A target electron affinity among films that contain arsenic

Among 16 films that contain arsenic, which one reaches an electron affinity of 4.20 eV, within 0.04 eV? We calculate the electron affinity with PBEsol in Quantum ESPRESSO 7.5, candidate by candidate. Previous calculations already give one property for each candidate. That property is the band gap. The table shows it.

| candidate | crystal structure | film | band gap (eV) |
|---|---|---|---|
| Al3Ga2SbAs4(11-20) | R3m | 4.1 Å | 1.60 |
| In2AsN(11-20) | R3m | 5.8 Å | 0.25 |
| Ga4Sb2AsP(010) | Cm | 10.3 Å | 0.61 |
| Al3Ga3Sb2As3P(010) | Cm | 12.3 Å | 0.72 |
| GaInAs2(100) | Pmn2_1 | 6.2 Å | 0.46 |
| AlGa4AsP4(11-20) | R3m | 5.8 Å | 0.30 |
| Ga2SbAs(11-20) | R3m | 8.3 Å | 0.74 |
| In3As2N(11-20) | P3m1 | 6.0 Å | 0.37 |
| Al3In2AsP4(11-20) | R3m | 4.0 Å | 1.95 |
| Ga3SbAs2(010) | Cc | 3.6 Å | 1.50 |
| AlAs(110) | – | 14 Å, As at the surface | 0.73 |
| Ga6As5P(010) | Cm | 11.9 Å | 0.84 |
| LiAsSe2(110) | C2/m | 10.8 Å | 0.49 |
| AlGaAsN(11-20) | R3m | 3.5 Å | 2.20 |
| Al2AsP(100) | Pmn2_1 | 3.9 Å | 2.01 |
| AlIn4As5(11-20) | R3m | 6.4 Å | 0.38 |

Earlier results for films that contain arsenic show a trend. Those with a larger band gap mostly have a smaller electron affinity. We use this to guide the choice.

1. The search begins with GaInAs2(100), which gives 4.58 eV.
2. The result is too high. Ga6As5P(010) has a larger band gap, namely 0.84 eV. It comes out at 4.11 eV.
3. The linear estimate from the last two results is a band gap of about 0.77 eV. Among the remaining candidates, Ga2SbAs(11-20) is nearest, with 0.74 eV. The result is 3.99 eV.
4. The rule of thumb does not hold for Ga2SbAs(11-20). Its result moved away from the target. Clearly, the band gap is not the only factor. We are below the target. We pick a crystal with a smaller band gap. That is Ga4Sb2AsP(010), with 0.61 eV, and it gives 4.19 eV.

The target was 4.20 eV. This crystal meets it, so the search stops here.